Task: find the share of Te replaced by S at which Hg4Te3Se (Pmm2) has a maximum zone-centre vibration frequency of 200.3 cm⁻¹, within 7.0 cm⁻¹. The runs use Stillinger-Weber in LAMMPS. Runs are possible only at 0, 33.3, 66.7 and 100 %.

First run: 33.3 %. Result: 328.2 cm⁻¹.

The value is above the target. The direction is not yet known. A second run at 66.7 % gives 335.1 cm⁻¹.

That step went the wrong way. A run at 0 %, on the other side, gives 203.2 cm⁻¹.

This is within the tolerance. The search ends.